We want the minimum direct gap of GeSbSe (Pnna) to come to 0.68 eV, give or take 0.01 eV, and we look for the biaxial strain in the (001) plane that does this. Each run is a PBE+D3(BJ) calculation in VASP. Keep in mind that runs are possible only at -1.5, -0.75, 0, +0.75 and +1.5 %.

Our first calculation is at 0 %. It gives 0.84 eV. Too high. With only one point we do not yet know which way to move, so we run at +1.5 % and get 0.68 eV. This matches the target of 0.68 eV within the tolerance, so the search stops after two runs.